Calculations with r2SCAN in the unnamed plane-wave code were used to find the pressure that brought the band gap of Cu2ZnSnS4 (I-4) to 0.59 eV, within 0.01 eV. Runs were possible only at 0, 0.3, 0.7, 1.5, 3, 5 and 7.5 GPa.

A first calculation at 0 GPa gave 0.47 eV. The result of the first run, made at an end of the range of settings, was too low. That left only the settings on one side. 1.5 GPa was tried next and gave 0.53 eV. A linear estimate placed the target at about 3.00 GPa. The run was made at 3 GPa instead, as the nearest possible setting, and gave 0.58 eV. That met the target within the tolerance. The search was closed after three runs.

The table below records every run, in the order in which it was carried out.

| pressure (GPa) | band gap (eV) |
|---|---|
| 0 | 0.47 |
| 1.5 | 0.53 |
| 3 | 0.58 |